HfTiNb2N4 (P2/m): search over strain along [010] under uniaxial stress for a target density

I want to find the strain along [010] under uniaxial stress at which the density of HfTiNb2N4 (P2/m) reaches 9.32 g/cm³, within 0.01 g/cm³, using PBEsol calculations in VASP 6.6.1. Runs are possible at -2, -1, 0, +1 and +2 % and at no other setting.

Starting at +1 %, I get 9.28 g/cm³. Result is too low. From physics, stretching a crystal usually lowers its density. Next I ran -1 %, and it gave 9.35 g/cm³.

By a straight line through the last two results, the target lies at about -0.1 %. I ran the nearest setting, 0 %, and got 9.32 g/cm³. Close enough to 9.32 g/cm³. Search done.